## Which of the crystals of four elements has the wanted minimum direct gap

Calculations with HSE06 in VASP are used to find which of 13 crystals of four elements reaches a minimum direct gap of 3.896 eV, within 0.200 eV. We go through the candidates one by one. Before these calculations, each structure had been relaxed with PBE.

The table below gives the mean atomic mass of each candidate, which is known in advance.

| candidate | mean atomic mass (u) |
|---|---|
| LuAl2GaO6 (R3) | 39.5 |
| AlIn2SbAs2 (I-4m2) | 88.0 |
| Be2HgTe2S (P3m1) | 84.3 |
| ZnGaS2Cl (P2/m) | 46.9 |
| La2LuAlO6 (R-3) | 57.6 |
| La2ScAlO6 (R-3) | 44.6 |
| Zn3HgSeS3 (P3m1) | 71.5 |
| Y2TaBiO7 (Imma) | 61.8 |
| K2Au2I3F3 (Fmm2) | 91.0 |
| Ba2ScNbO6 (Fm-3m) | 50.9 |
| SrZr3Pb2O9 (P4/mmm) | 61.3 |
| ZnHgTeS (R3m) | 106.4 |
| Al2Ga3Sb2As3 (R3m) | 73.1 |

For crystals of four elements, earlier results suggest a pattern. Where the mean atomic mass is higher, the minimum direct gap is mostly smaller. We let this guide the search. The first candidate is LuAl2GaO6, which gives 5.524 eV. The value is above the target. We therefore choose Ba2ScNbO6, which has a higher mean atomic mass of 50.9 u, and obtain 4.133 eV. From the last two points, a straight line gives a mean atomic mass of about 52.8 u for the target. We pick La2LuAlO6, whose mean atomic mass of 57.6 u is nearest, and obtain 6.416 eV. The result for La2LuAlO6 moved away from the target, against the rule of thumb. So the mean atomic mass is not all that matters. The search goes on. We are above the target, so the next crystal should have a higher mean atomic mass. Be2HgTe2S fits, with 84.3 u, and gives 0.533 eV. Following the straight line through the last two results leads to a mean atomic mass near 69.0 u. The best match left is Zn3HgSeS3, at 71.5 u. Its value is 1.794 eV. We are below the target, so the next crystal should have a lower mean atomic mass. SrZr3Pb2O9 fits, with 61.3 u, and gives 3.999 eV. This is within the tolerance of the target, so this crystal is the one we were looking for.